Which of 8 films that contain bismuth has an ionisation energy of 2.096 eV, to within 0.020 eV? We calculate the ionisation energy with r2SCAN in GPAW 26.7.0, one candidate at a time. We did not relax the structures with the same method: that step had already been done with PBE.

Earlier calculations give the following values of band gap for the candidates.

| candidate | crystal structure | film | band gap (eV) |
|---|---|---|---|
| Al2GaBiO6(0001) | – | 9 Å, Bi at the surface | 4.1 |
| Ga3BiAs2(100) | I-4m2 | 8.5 Å | 0.5 |
| BiS2(001) | C2/m | 22.0 Å | 1.4 |
| Cd2Si2BiAs3(11-20) | – | 8 Å, Bi at the surface | 0.4 |
| Rb3Bi(0001) | P6_3/mmc | 17.4 Å | 0.3 |
| Al2BiAs(11-20) | R3m | 8.6 Å | 1.0 |
| Al2Ga2BiSbP2(11-20) | – | 8 Å, Bi at the surface | 1.3 |
| InBBiAs(11-20) | R3m | 4.1 Å | 1.0 |

Among films that contain bismuth, a larger band gap has mostly gone together with a higher ionisation energy in earlier results, and this guides our choice.

The search opens with Ga3BiAs2(100). Its ionisation energy is 4.516 eV. Too high, then, and so the next candidate should have a smaller band gap. We take Rb3Bi(0001) (0.3 eV) and find 2.104 eV. That is close enough to the target of 2.096 eV, so this crystal is our answer.